# Minimum direct gap of WO3 (ReO3 type) versus biaxial strain in the (111) plane: search for a target value

Target: a minimum direct gap of 1.838 eV for WO3 (ReO3 type), within 0.020 eV. The biaxial strain in the (111) plane is varied, and each run is calculated with r2SCAN in the unnamed code. Calculations are available only at 0, +1.2, +2.4 and +3.6 %.

At +1.2 %, the first run yields 1.930 eV. The value is too high. With a single run the direction is unclear, so a second run is made at +2.4 %. It gives 1.827 eV. This satisfies the target within tolerance, and the search ends.